**The strain along [100] under uniaxial stress needed for a given transverse strain of AlGaIn2N4 (Cm)**

This section finds the strain along [100] under uniaxial stress at which the transverse strain of AlGaIn2N4 (Cm) comes to 0.401 %, within 0.050 %, using calculations with PBE in VASP 6.6.1. Calculations are available only at -2, -1, +1 and +2 %.

A first run at +1 % yields -0.266 %. So far the value is too low. It is known that a crystal that is stretched in one direction usually shrinks across it, and this points to -2 % as the next setting. The calculation there gives 0.542 %. With the target between the results at -2 % and +1 %, -1 % is chosen next, between the two. It yields 0.270 %. No available setting meets the target of 0.401 %. Its value lies between the results for the neighbouring settings -2 % and -1 %, but both miss the tolerance. The nearest is -1 %, at 0.270 %, and a linear interpolation places the target at about -1.5 %.